The target is a volume per atom of 9.12 Å³ ± 0.04 Å³ for NaAlO2 (R-3m). The biaxial strain in the (0001) plane is varied, and each setting is evaluated with PBE+D3 in SIESTA. Runs can be carried out at -2.4, -1.2, 0, +1.2 and +2.4 % and at no other settings.

Starting at +1.2 % gave 9.70 Å³. It is known that stretching a crystal usually gives it more volume. Because the current value is too high, 0 % was chosen next, and it yielded 9.50 Å³.

A linear estimate from the last two results places the target near -2.3 %. The closest available setting is -2.4 %, which gave 9.12 Å³. With this result inside the tolerance, the search was concluded after three runs.